Calculations with LAK in VASP are performed on one candidate at a time to find which of 12 crystals that contain antimony has a minimum direct gap of 2.7 eV, within 0.1 eV.

The following table lists the candidates together with their formation energy, taken from earlier calculations.

| candidate | formation energy (eV/atom) |
|---|---|
| Cs2AgSbI6 (Fm-3m) | -1.12 |
| Mg2Sb2O7 (C2/m) | -2.12 |
| Sr3SbN (Pm-3m) | -1.02 |
| TaPbSbO6 (F-43m) | -2.21 |
| TaRuSb (half-Heusler) | -0.48 |
| RbK2SbCl6 (Fm-3m) | -1.70 |
| Na3SbS4 (I-43m) | -0.99 |
| Al3Sb2As (P3m1) | -0.31 |
| NbIn2SbO8 (P2) | -2.24 |
| LiBeSb (P6_3mc) | -0.22 |
| TlSbO3 (R-3) | -1.58 |
| NaSbO3 (R-3) | -1.93 |

For crystals that contain antimony, it is known from earlier results that the minimum direct gap is mostly smaller where the formation energy is higher. This relation served as a guide in the search.

The first crystal examined is LiBeSb, and its minimum direct gap is 1.5 eV. The value is too low, and Na3SbS4, having a lower formation energy of -0.99 eV/atom, is therefore examined. It gives 2.7 eV. This crystal meets the target within the tolerance and is thus the one being looked for.